The question is at which share of Se replaced by S the band gap of Ga2Se3 (Cc) equals 2.028 eV, to within 0.030 eV. It is answered by HSE06@PBE calculations carried out in GPAW. Prior to these calculations, all structures were relaxed with PBE. Runs are available only at the following settings: 0, 33.3, 50, 83.3 and 100 %.

At 33.3 %, the calculated value is 1.931 eV. This is below the target. One run does not show in which direction to move, so a second run is made at 83.3 %. It gives 2.339 eV. Assuming a linear dependence between the last two runs gives 45 %. The closest setting available, 50 %, yields 2.016 eV. This value lies within the tolerance around the target of 2.028 eV, so the search stops here.

The following table lists the runs above in the order in which they were made.

```
share replaced (%)  band gap (eV)
33.3                        1.931
83.3                        2.339
50                          2.016
```